## Finding a wanted volume per atom among crystals of four elements

Among 13 crystals of four elements, I searched for one with a volume per atom of 12.29 Å³, within 0.20 Å³. The calculations used PBE in Quantum ESPRESSO 7.5, one candidate per run. Below is the mean atomic mass of each candidate, known before the search.

| candidate | mean atomic mass (u) |
|---|---|
| CoNiRuSi6 (P3m1) | 43.02 |
| ZnCdBrN (R3m) | 67.93 |
| AlCuAgPt (F-43m) | 98.37 |
| Sc2Pb2P2C (P-6m2) | 82.61 |
| ScAlIn2O6 (P-6m2) | 39.76 |
| MgZn3SnO6 (R3m) | 39.56 |
| NbAgWO6 (R3) | 53.40 |
| ScAlAg2O4 (P-6m2) | 43.96 |
| Y2AlCo2As (P4mm) | 66.26 |
| SrTi2PbO6 (P4mm) | 48.65 |
| ScVSn2O6 (P4/mmm) | 42.93 |
| Sr3Ti2PbO9 (P4/mmm) | 47.32 |
| TiCd2SnO6 (R3) | 48.74 |

The choice was guided by earlier results for crystals of four elements. In those, a higher mean atomic mass mostly came with a larger volume per atom.

The search began with Y2AlCo2As. That gives 18.48 Å³. That is too high. So the next candidate has a lower mean atomic mass: MgZn3SnO6, at 39.56 u. It gives 12.30 Å³. That matches the target of 12.29 Å³. The search ends with this crystal, after two runs.